Biaxial strain in the (0001) plane needed to reach a target density in In6As5P (P3m1)

For In6As5P (P3m1), the question is which biaxial strain in the (0001) plane gives a density of 5.60 g/cm³, within 0.02 g/cm³. Calculations with r2SCAN+D3(BJ)-ATM, run in the unnamed code, are used to answer it. The runs were limited to -2.4, -1.2, 0, +1.2 and +2.4 %, and any answer has to be chosen from among these settings.

We begin at -2.4 %, where the calculation gives 5.66 g/cm³.

The value so far is too high. Since stretching a crystal usually lowers its density, the next setting to try is -1.2 %, which gives 5.56 g/cm³. No available setting meets the target. Of the neighbouring settings -2.4 % and -1.2 %, whose results bracket 5.60 g/cm³, neither is close enough, and -1.2 % comes nearest with 5.56 g/cm³. Linear interpolation between them puts the target at about -1.7 %.